**Finding the pressure that gives Al (fcc) a target volume per atom**

The question here is at which pressure the volume per atom of Al (fcc) reaches 16.59 Å³, within 0.09 Å³. We answer it with EAM calculations in LAMMPS. The set of settings that can be run is fixed to 0, 2.5, 5 and 10 GPa.

To begin, we calculate at 5 GPa. The result is 15.60 Å³. So far the value is too low, and pressure lowers the volume per atom. That points to 2.5 GPa as the next setting, and it gives 16.09 Å³. The last two results, joined by a straight line, point to about -0.1 GPa. Running at the nearest available setting, 0 GPa, gives 16.61 Å³. So 0 GPa is the setting we were looking for, with a value of 16.61 Å³, found in three runs.